# A target minimum direct gap among crystals that contain nitrogen

The question now is which of 11 crystals that contain nitrogen has a minimum direct gap of 2.65 eV, to within 0.08 eV. I calculate the minimum direct gap with r2SCAN+rVV10 in VASP, one candidate at a time. For the structures I relied on a prior relaxation with r2SCAN, a separate method from the one behind these numbers.

Each candidate comes with a known mean atomic mass, given in this table.

| candidate | structure | mean atomic mass (u) |
|---|---|---|
| Sc2InN3 | P-3m1 | 41 |
| Ca2NF | P-3m1 | 28 |
| CdCN2 | R-3m | 38 |
| YAl2In2N5 | I-4m2 | 44 |
| La2HfS2N2 | P-6m2 | 78 |
| AlGa3As3N | Pmm2 | 59 |
| AlB4P4N | R3m | 21 |
| GaInN2 | P-6m2 | 53 |
| Sc2Ga2InN5 | Immm | 41 |
| Al2InN3 | Cmc2_1 | 35 |
| MgGe2SnN4 | Cm | 43 |

Among crystals that contain nitrogen, a higher mean atomic mass has mostly gone with a smaller minimum direct gap in earlier results, so I let that steer the search.

For Sc2InN3, the first candidate, I find 2.47 eV. The result is too low. The next candidate should have a lower mean atomic mass, so I take CdCN2, with 38 u, and obtain 2.69 eV. That meets the target 2.65 eV within the tolerance, so the search ends with this crystal.